Among 8 crystals of space group I-42m, the search looks for an effective hole mass of 1.070 mₑ, within 0.040 mₑ. Each candidate receives its own calculation with PBEsol in the unnamed code.

Earlier calculations provide the band gap of every candidate. The table shows these values.

```
candidate   band gap (eV)
Mg2ZnHgTe4          1.013
Li2HgSiSe4          1.250
KTl2AsO4            0.548
Mg2GaCuSe4          0.939
Al4GeSb2Se          0.666
CaZr2PbO6           3.285
Zn2AlAgS4           1.816
LaScAl2O6           3.098
```

For crystals of space group I-42m, earlier results link a larger band gap to a larger effective hole mass in most cases. The choice of the next candidate follows this trend. Li2HgSiSe4 comes first and gives 1.270 mₑ. Since the value lies above the target, the search picks Al4GeSb2Se, whose band gap of 0.666 eV is smaller. It gives 0.195 mₑ. A straight line through the last two results reaches the target at a band gap near 1.141 eV. Nearest among those left is Mg2ZnHgTe4 (1.013 eV), with a result of 0.227 mₑ. The search ends without a match. The results so far and the rule that guides the search place the wanted crystal at a band gap between 1.013 eV and 1.250 eV, but no untried candidate falls in that range. The closest result belongs to Li2HgSiSe4, at 1.270 mₑ.